Finding the biaxial strain in the (0001) plane at which MoN (P6_3/mmc) reaches a target mean nearest-neighbour distance

At what biaxial strain in the (0001) plane is the mean nearest-neighbour distance of MoN (P6_3/mmc) 2.1681 Å, to within 0.0010 Å? We find out with MACE-MPA-0 calculations in MACE 0.3.16. Runs are possible only at -2, -1, 0, +1 and +2 %.

The first run, at 0 %, gives 2.1589 Å. Because stretching a crystal usually moves its atoms apart, a value that is too low calls for a step toward +2 %. That run yields 2.1724 Å. A linear estimate places the target at about +1.4 %. Since +1 % is the nearest available setting, the next run uses it and gives 2.1654 Å. The target, 2.1681 Å, falls between two neighbouring settings, +1 % and +2 %. Neither result lies within the tolerance, so no setting fits. +1 % comes nearest with 2.1654 Å. By linear interpolation, the target corresponds to about +1.4 %.